We look for the biaxial strain in the (001) plane that brings the mean nearest-neighbour distance of ZrPtGe (half-Heusler) to 2.6305 Å, with a tolerance of 0.0010 Å. The calculations use PBEsol as implemented in VASP 6.6.1. The choice is restricted to the settings -4.5, -3, -1.5 and 0 %, since runs are possible at these values only.

The first run, at −1.5 %, gives 2.6453 Å. It is well established that stretching a crystal usually moves its atoms apart. With the current value too high, the sensible next choice is −4.5 %, and it yields 2.6301 Å. That is within the tolerance, so the search stops here. Interpolated between the runs, the exact target of 2.6305 Å falls at approximately −4.42 %.